**A search over crystals of space group R3 for a given volume per atom**

Which of these 16 crystals of space group R3 has a volume per atom of 11.4 Å³, within 0.2 Å³? To find out, I calculate the volume per atom for one candidate at a time with SevenNet-l3i5 in SevenNet 0.13.0.

The table below gives the known mean atomic mass of each candidate.

```
candidate    mean atomic mass (u)
Sc3AlO6                        26
Sc3GaO6                        30
ScFeBi2O6                      61
MgTi2GeO6                      29
Zn2WGeO6                       48
ScAlIn2O6                      40
Ni3RuSi3Ge                     54
Co3PtSi3Ge                     66
Ti2Al9NiPt3                    66
FePt3Si4                       94
Co3WSi4                        59
ScGaBi2O6                      63
YScAl2O6                       28
Zn3Al2S6                       40
TiIn3O6                        49
Sc3InO6                        35
```

Among crystals of space group R3, a higher mean atomic mass has mostly gone with a larger volume per atom in earlier results. That helped decide which candidate to try.

I started with Co3WSi4, which gave 12.1 Å³.

The result lies above the target. The next candidate was TiIn3O6, with a lower mean atomic mass of 49 u, and it gave 12.8 Å³.

The result for TiIn3O6 did not follow the rule of thumb and moved away from the target. The mean atomic mass is clearly not the only thing that matters, so I kept going. Since the result is above the target, I moved to a lower mean atomic mass and took ScAlIn2O6 (40 u), which gave 11.7 Å³.

That is too high, so the next candidate has a lower mean atomic mass: Sc3InO6, with 35 u. It gave 12.3 Å³.

Here the rule of thumb failed: Sc3InO6 moved the result away from the target. Other things besides the mean atomic mass play a part, and the search went on. Since the result is above the target, I moved to a lower mean atomic mass and took MgTi2GeO6 (29 u), which gave 11.4 Å³.

That matches the target of 11.4 Å³ within the tolerance, so this is the crystal I was looking for. It took five runs to find it.